The aim was to find the biaxial strain in the (110) plane at which the volume per atom of Na4MgAu (I422) came to 27.05 Å³, within 0.09 Å³. The runs used PBEsol in VASP. Only a fixed set of settings was available for the simulations: -1.5, 0, +1.5 and +3 %.

The search began at 0 %, which gave 27.55 Å³. The value so far was too high. Since stretching a crystal usually gives it more volume, the next run used -1.5 %, which gave 27.00 Å³. With that, the target of 27.05 Å³ was met, and the search stopped. Interpolated from the runs, the setting for exactly 27.05 Å³ came out at about -1.36 %.